Calculations with r2SCAN+D3(BJ) in the unnamed plane-wave code are used to find the pressure at which the effective electron mass of FeC5O5 (C2/c) comes to 3.62 mₑ, allowing a deviation of 0.02 mₑ. Only the settings 0, 0.5, 1 and 1.5 GPa are accessible to calculation.

A first calculation at 0 GPa yields 3.87 mₑ. The first run used a setting at one end of the available range, and its result was too high. Only settings on one side therefore remain, and the next run uses 1 GPa, which gives 3.62 mₑ. It agrees with the target of 3.62 mₑ within the tolerance, which concludes the search.